A search over indium-doped crystals for a given change in volume per atom

Calculations with PET-MAD-S 1.6 in UPET 0.3.1 are used to identify which of 12 indium-doped crystals has a change in volume per atom of 5.51 %, to within 0.20 %. They are done one candidate at a time.

The following table gives the distance to the site's neighbours of the candidates, as obtained in earlier calculations.

| candidate | crystal structure | defect | mean distance to neighbours (Å) |
|---|---|---|---|
| MgAg | CsCl type | In-doped, cell of 32 atoms | 2.908 |
| Ge5C | I-4m2 | In-doped, cell of 30 atoms | 2.627 |
| BaAl4 | I4/mmm | In-doped, −1.5% biaxial strain in the (001) plane, cell of 25 atoms | 2.789 |
| SnPb3Te3Se | P4/mmm | In-doped, cell of 32 atoms | 3.182 |
| MgAl3B8 | P6/mmm | In-doped, cell of 48 atoms | 2.553 |
| RhO2 | P4_2/mnm | In-doped, cell of 24 atoms | 2.078 |
| LiAg2Sn | Heusler | In-doped, cell of 32 atoms | 2.848 |
| CaAl2 | cubic Laves | In-doped, cell of 24 atoms | 2.920 |
| Si3Ge2 | C2/m | In-doped, cell of 40 atoms | 2.557 |
| Cu2HgSiSe4 | I-4 | In-doped, cell of 32 atoms | 2.586 |
| LaAlNi4 | P-6m2 | In-doped, cell of 36 atoms | 2.566 |
| GeO2 | P4_2/mnm | In-doped, cell of 24 atoms | 2.073 |

For indium-doped crystals, earlier results indicate that a larger distance to the site's neighbours mostly goes with a smaller change in volume per atom, and the choice of candidates is guided by this.

Starting with In-doped SnPb3Te3Se, the change in volume per atom is found to be -0.73 %.

The result falls short of the target. The next candidate therefore has a smaller distance to the site's neighbours: In-doped RhO2 (2.078 Å), which gives 3.00 %.

The value is below the target, which points to a smaller distance to the site's neighbours. Accordingly, In-doped GeO2 (distance to the site's neighbours 2.073 Å) is calculated and gives 5.47 %.

With this value the target of 5.51 % is met within the tolerance, and this crystal is taken as the one sought.